Calculations with PBEsol in VASP 6.6.1 are used to find the share of Ni replaced by Co at which the net spin moment per atom of Ni (fcc) comes to 1.606 μB, to within 0.050 μB. Calculations are available only at 0, 12.5, 50, 87.5 and 100 %.

Starting at 50 %, the calculation gives 1.133 μB. This is below the target. As a single run does not show which direction to take, a second run is made at 12.5 %. It gives 0.743 μB.

A straight line through the two most recent results suggests the target near 95 %. The closest available setting is at 100 %, and there the value is 1.607 μB. This lies within the tolerance, and no further runs are required.

For reference, all runs are collected in the table below in chronological order.

\begin{tabular}{lr}
\hline
share replaced (\%) & net moment per atom (μB) \\
\hline
50 & 1.133 \\
12.5 & 0.743 \\
100 & 1.607 \\
\hline
\end{tabular}